For MoSeS (single layer), the question was at which biaxial strain in its plane its maximum zone-centre phonon frequency without LO shift would equal 423.23 cm⁻¹, to within 0.80 cm⁻¹. Runs with PBEsol in GPAW were made to answer it. Only the settings -2, -1, 0, +1 and +2 % were available for the runs.

The search began at −1 %, which gave 431.66 cm⁻¹. The value lay above the target, but one run did not indicate the direction of change. A second run at 0 % gave 427.85 cm⁻¹.

A straight line through the last two runs reached the target at about +1.2 %. The nearest available setting was +1 %, which gave 423.75 cm⁻¹. That value was close enough to 423.23 cm⁻¹, and no further runs were made. In total the search took three runs.